For AlRu (CsCl type), we search for the biaxial strain in the (001) plane that gives a strain normal to the plane of 0.6 %, within 0.1 %. Each run uses MACE-MPA-0 in MACE 0.3.16. Only -2, -1, +1 and +2 % are available as settings for the runs.

We start at +2 % and get −1.1 %.

With the value too low, we turn to +1 %, because a crystal that is stretched in a plane usually gets thinner across it. This run gives −0.5 %.

Fitting a straight line to the last two runs puts the target near −0.8 %. We take −1 %, the closest setting, which yields 0.6 %.

That is within the tolerance, so no further runs are needed.